Here we look for a strain along [010] under uniaxial stress that brings the volume per atom of Sc4InN5 (C2/m) to 11.364 Å³. The tolerance is 0.005 Å³. The runs use PBEsol in the unnamed plane-wave code. Keep the available settings in mind. They are -1.5, -1, -0.5 and 0 %, and nothing in between.

At 0 %, the first run gives 11.428 Å³. With the value too high, we look to what we know: stretching a crystal usually gives it more volume. This points to -1 %, which gives 11.361 Å³. The search ends here, after two runs, since this result meets the target within the tolerance. If we interpolate between the runs, the value hits exactly 11.364 Å³ at about -0.955 %.